Using PBEsol in the unnamed plane-wave code, we look for the biaxial strain in the (001) plane at which Cr3Rh (Pm-3n) reaches a density of 9.10 g/cm³, allowing a deviation of 0.01 g/cm³. The calculations can only be run at the following settings: -1, -0.5, 0, +0.5 and +1 %.

A first calculation at 0 % yields 8.99 g/cm³. Our current result is too low. We know from physics that stretching a crystal usually lowers its density. This points to −0.5 % as the next setting, and the calculation gives 9.05 g/cm³. From a straight line through the two latest points, the target should lie near −0.92 %. The closest setting available, −1 %, yields 9.10 g/cm³. This is within the tolerance of the target, so the search ends here.